At which pressure does the volume per atom of GaInO3 (P6_3/mmc) reach 11.23 Å³, within 0.03 Å³? We answer this with PBEsol calculations in VASP. The calculations cover only the settings 0, 3, 6 and 9 GPa.

We begin at 0 GPa and obtain 11.58 Å³. So far the value is too high. Given that pressure lowers the volume per atom, the search turns to 6 GPa, where the calculation yields 11.23 Å³. With this value inside the tolerance, the search stops. It takes two runs in all.